Question: which of 11 crystals that contain sulfur has a minimum direct gap of 0.454 eV, within 0.100 eV? We calculate the minimum direct gap with PBE+D3(BJ) in Quantum ESPRESSO, one candidate at a time. Before these calculations, the structures had been relaxed with PBE. The mean atomic mass of every candidate is already known:

\begin{tabular}{lrr}
\hline
candidate & structure & mean atomic mass (u) \\
\hline
Cd7Se5S2 & R3m & 88.99 \\
Cd5Te2SeS2 & I-4m2 & 96.03 \\
Zn3HgSe2S2 & Pmm2 & 77.35 \\
CdHgS2 & P-4m2 & 94.28 \\
Mg2SO & P4/mmm & 24.17 \\
Mg2Zn2SeS3 & P3m1 & 44.32 \\
Zn2SeS & P6\_3mc & 60.45 \\
ZnS & P6\_3mc & 48.72 \\
Zn2CdS3 & P3m1 & 56.56 \\
Zn5Te2SeS2 & I-4m2 & 72.52 \\
CsLiH4SO5 & Cm & 21.33 \\
\hline
\end{tabular}

Among crystals that contain sulfur, a higher mean atomic mass has mostly gone with a smaller minimum direct gap in earlier results, so the search uses that.

1. Starting with Mg2SO, we get a minimum direct gap of 3.075 eV.
2. The result is above the target, so we move to a higher mean atomic mass. Zn5Te2SeS2 has 72.52 u and gives 0.912 eV.
3. Linear estimate from the last two results: a mean atomic mass of about 82.76 u. The closest remaining candidate is Zn3HgSe2S2 (77.35 u). Result: 0.556 eV.
4. Since that is too high, we pick a crystal with a higher mean atomic mass, namely Cd7Se5S2 at 88.99 u. It gives 0.484 eV.

So Cd7Se5S2 is the answer, with 0.484 eV. We needed four runs.